Which of 8 crystals of four elements has a volume per atom of 12.6 Å³, within 0.7 Å³? This is found by calculations with TPSS in VASP, one candidate at a time. The table below gives the known mean atomic mass of every candidate.

```json
[
  {"candidate": "Sr2TiNbO6", "structure": "P4/mmm", "mean atomic mass (u)": 41.2},
  {"candidate": "Cs2CdHgCl6", "structure": "Fm-3m", "mean atomic mass (u)": 79.2},
  {"candidate": "HfSi2GeO8", "structure": "P3", "mean atomic mass (u)": 36.3},
  {"candidate": "Al2In3BN6", "structure": "P31m", "mean atomic mass (u)": 41.1},
  {"candidate": "BaTaNO2", "structure": "P4/mmm", "mean atomic mass (u)": 72.9},
  {"candidate": "Ag2GePbTe4", "structure": "Ama2", "mean atomic mass (u)": 125.7},
  {"candidate": "Y2SiGeO7", "structure": "Cm", "mean atomic mass (u)": 35.5},
  {"candidate": "ZrNbPb2O6", "structure": "P4/mmm", "mean atomic mass (u)": 69.5}
]
```

For crystals of four elements, earlier results indicate that mean atomic mass and volume per atom mostly rise together. The candidates are chosen with this in mind.

For ZrNbPb2O6, taken first, a volume per atom of 14.1 Å³ is found. The value is too high. The next candidate, Sr2TiNbO6, has a lower mean atomic mass (41.2 u). For it, 12.7 Å³ is obtained. With this crystal, the search is complete after two runs.